Which of 14 crystals that contain calcium has a mean nearest-neighbour distance of 1.9791 Å, to within 0.0400 Å? The mean nearest-neighbour distance is calculated for one candidate at a time, with MACE-MPA-0 in MACE. The table below lists the mean atomic mass of each candidate, which is already known.

```
candidate           mean atomic mass (u)
Sr2CaTi2O7 (I4mm)                     35
CaHfSnPbO6 (F-43m)                    64
BaCaAl8 (Cmmm)                        39
Ca2ZrTaO6 (P4/mmm)                    45
CaTiO3 (R3c)                          27
Ca2Li2SbAs (Pmm2)                     48
CaZr2Pb2 (P4/nmm)                    127
CaLi4HgSn2 (R-3m)                     63
CaZrAl2O6 (R32)                       28
Ca2NbBiO6 (P4/mmm)                    48
CaSi2 (I4/mmm)                        32
Ca3In3CdPb (R-3m)                     98
Ca6Ge2SO (C2/m)                       43
CaLaAl2O6 (Fm-3m)                     33
```

For crystals that contain calcium, previous calculations suggest that the mean atomic mass and the mean nearest-neighbour distance tend to rise together. We choose the next candidate on that basis.

1. We start with CaZr2Pb2. Its mean nearest-neighbour distance is calculated to be 3.0976 Å.
2. Since the value is too high, we try Ca2Li2SbAs, whose mean atomic mass is lower at 48 u. The result is 2.7475 Å.
3. The result is above the target, so we move to a crystal with a lower mean atomic mass. We choose CaTiO3 (27 u), which gives 1.9761 Å.

That is within the tolerance, so the search ends here after three runs.